Task: find the biaxial strain in its plane at which the effective electron mass of Mo4Se7S (single layer) reaches 0.51 mₑ, within 0.02 mₑ. Each run calculates the effective electron mass with PBEsol in GPAW. Calculations can be run at -1, 0, +1 and +2 % and at no other settings.

Starting at 0 %, the result is 0.67 mₑ.

To find the direction from a result that is too high, a second run is made at +1 %, giving 0.51 mₑ.

The result lies within the tolerance of the target, and the search stops after two runs.